The search covers 13 crystals of space group P4/mmm. Target: a longitudinal speed of sound of 6.14 km/s, within 0.06 km/s. Each candidate is calculated in turn, with MACE-MPA-0 in MACE. Below, each candidate appears with its known mean atomic mass.

```
candidate   mean atomic mass (u)
Sc2PCl3                     37.9
NbAl5Ni4                    46.3
Nb3SnPb2O9                  63.7
LaNbC2                      64.0
Fe3Pd4Pt                    98.5
SrCaTa2O6                   58.6
MnZn4Ni3                    61.6
Sc2PtIr                    119.3
TiRuPb2O6                   65.9
LuInN2                      79.5
SrHf2PbO6                   74.8
Cs2NbSbO6                   57.6
Ta2SiC                     100.5
```

Among crystals of space group P4/mmm, a higher mean atomic mass mostly goes with a lower longitudinal speed of sound. Earlier results show this. The choice of candidate follows it. Candidate one is NbAl5Ni4. Result: 6.80 km/s. That is too high. The next candidate has a higher mean atomic mass: TiRuPb2O6, at 65.9 u. It gives 5.55 km/s. A straight line through the last two results puts the target at a mean atomic mass of about 56.6 u. Of the remaining candidates, Cs2NbSbO6 comes nearest, at 57.6 u. It gives 6.13 km/s. This is the crystal sought. The search ends.